Tuning the lattice parameter c of HfSn3O8 (C2/m) by share of O replaced by N

The aim is to determine at which share of O replaced by N the lattice parameter c of HfSn3O8 (C2/m) reaches 4.812 Å, within 0.002 Å. This is addressed with calculations at the SevenNet-0+D3(BJ) level in SevenNet. Calculations are available only at 0, 4.17, 6.25 and 12.5 %.

Starting at 12.5 %, the calculation gives 4.831 Å. A value that is too high at the very edge of the range leaves only one direction open. Accordingly, 4.17 % is tried next, with a result of 4.812 Å. With this result inside the tolerance, the search is complete after two runs.